Si5GeN8 (Pm): finding the strain along [100] under uniaxial stress that gives the wanted transverse strain

I wanted the strain along [100] under uniaxial stress at which Si5GeN8 (Pm) has a transverse strain of 0.39 %, to within 0.04 %. To find it, I ran PBEsol in VASP. The only settings available for runs are -1.5, -0.75, +0.75 and +1.5 %.

Starting at −0.75 %, I get 0.21 %. The result so far is too low. Since a crystal that is stretched in one direction usually shrinks across it, I moved to −1.5 %, which gives 0.42 %. That is close enough to 0.39 %, so I ended the search here.